Finding the biaxial strain in the (001) plane that gives MgHg3Ge2Se8 (C2) a target mean nearest-neighbour distance

The task is to find the biaxial strain in the (001) plane at which MgHg3Ge2Se8 (C2) has a mean nearest-neighbour distance of 2.488 Å, to within 0.001 Å. The calculations use PET-OMat-S in UPET 0.3.1. The available settings are -0.8, 0, +0.8 and +1.6 %, and no others can be used for a run.

The starting run at 0 % comes out at 2.493 Å. At this point the value is too high. Recall that stretching a crystal usually moves its atoms apart. Following this, we move to −0.8 %, which gives 2.489 Å. With this, we are within the tolerance of the target, and no further runs are needed.